Calculations with PBEsol in VASP 6.6.1 are used to determine the biaxial strain in the (0001) plane at which Al3CuIrMo3 (P3m1) has a density of 8.50 g/cm³, to within 0.02 g/cm³. It should be kept in mind that the calculations were restricted to -2, -1, 0, +1 and +2 %.

Starting at 0 %, the result is 8.40 g/cm³. The current value is too low, and the physics offers a clear guide here: stretching a crystal usually lowers its density. Following this, the search turns to -1 %, where the value is 8.51 g/cm³. This meets the target of 8.50 g/cm³ within the tolerance, which concludes the search after two runs.